Among 10 crystals of three elements, the task is to identify a crystal whose transverse speed of sound equals 3.27 km/s within 0.10 km/s. Each candidate in turn is calculated with PBEsol in Quantum ESPRESSO. The following table gives the mean atomic mass of each candidate, which is known beforehand.

| candidate | mean atomic mass (u) |
|---|---|
| Ga3P2N (P3m1) | 47.5 |
| PbTiO3 (cubic perovskite) | 60.6 |
| GeSb2O6 (P-31m) | 45.8 |
| Rb3KBr4 (Pm-3m) | 76.9 |
| HfSiC2 (P6_3mc) | 57.6 |
| HfTi2C3 (I4/mmm) | 51.7 |
| Rb4ClF3 (Pm-3m) | 54.3 |
| SrAg2Se2 (P-3m1) | 92.3 |
| TiSi2C3 (P6_3mc) | 23.3 |
| TaNbN (P3m1) | 96.0 |

Among crystals of three elements, earlier results show that those with a higher mean atomic mass mostly have a lower transverse speed of sound. This trend guided the choice of candidates.

Starting with Rb3KBr4, the calculated transverse speed of sound is 1.48 km/s. This is too low, so a crystal with a lower mean atomic mass is tried next: Ga3P2N, whose mean atomic mass is 47.5 u. It gives 3.37 km/s. Since this lies within the tolerance, the crystal in question is the one sought, and the search stops after two runs.